There are 11 crystals of space group P3m1 to choose from. We want one whose effective hole mass is 0.43 mₑ, to within 0.02 mₑ. The effective hole mass is calculated for each candidate in turn, with VASP 6.6.1 at the r2SCAN+rVV10 level. Before these calculations, all structures had been relaxed with PBEsol. The minimum direct gap of every candidate is already known from earlier calculations. Here they are.

| candidate | minimum direct gap (eV) |
|---|---|
| AlGa5N6 | 2.55 |
| In4AsP3 | 0.78 |
| ScGaN2 | 1.94 |
| AlGa5Sb6 | 0.45 |
| GaInP2 | 1.05 |
| AlInP2 | 2.08 |
| AlGa5P6 | 1.82 |
| ScInN2 | 2.15 |
| YScN2 | 0.99 |
| AlGa5As6 | 1.03 |
| AlIn2AsP2 | 1.51 |

For crystals of space group P3m1, earlier results link minimum direct gap and effective hole mass. A larger minimum direct gap usually means a larger effective hole mass. The choice follows that link.

We start with AlGa5Sb6. The result is 0.10 mₑ. This is too low. So we pick a crystal with a larger minimum direct gap: AlGa5P6, at 1.82 eV. It gives 0.30 mₑ. The value falls short. ScInN2 has a larger minimum direct gap, namely 2.15 eV. We calculate it and get 0.42 mₑ. This crystal matches the target within the tolerance. The search is done.